**Screening crystals of four elements for a set value of density**

This search runs through 11 crystals of four elements to find a density of 4.78 g/cm³, allowing 0.20 g/cm³. Calculations with PBE in the unnamed plane-wave code are done for one crystal at a time.

The candidates and their known mean atomic masses are listed here.

| candidate | structure | mean atomic mass (u) |
|---|---|---|
| SrCa2Cu3O6 | Cmmm | 37.87 |
| LuAl2GaO6 | R3 | 39.47 |
| Zn3Cd4HgSe8 | Cm | 92.38 |
| AlGa2InAs4 | Pm | 72.62 |
| ZnInCuSb2 | Pmmm | 97.45 |
| Al2Ga3BP6 | Cm | 38.32 |
| Li6WGeS8 | P-42m | 34.66 |
| CuAuSn4Bi4 | C2 | 157.13 |
| AlInCu2F8 | Immm | 35.07 |
| InAuSnO4 | Pmc2_1 | 70.64 |
| Sr2ZrSnO6 | P4mm | 48.12 |

For crystals of four elements, earlier results indicate that the density is mostly higher where the mean atomic mass is higher. This serves as a guide.

The calculation for Li6WGeS8, the first candidate, yields 2.09 g/cm³. Since the value is too low, the search moves to a higher mean atomic mass. Zn3Cd4HgSe8, with 92.38 u, gives 5.61 g/cm³. Joining the last two results by a straight line gives a mean atomic mass of about 78.77 u for the target. AlGa2InAs4, whose mean atomic mass is 72.62 u, is the nearest remaining choice and gives 4.82 g/cm³. The target was 4.78 g/cm³. This crystal meets it within the tolerance, so the search stops here.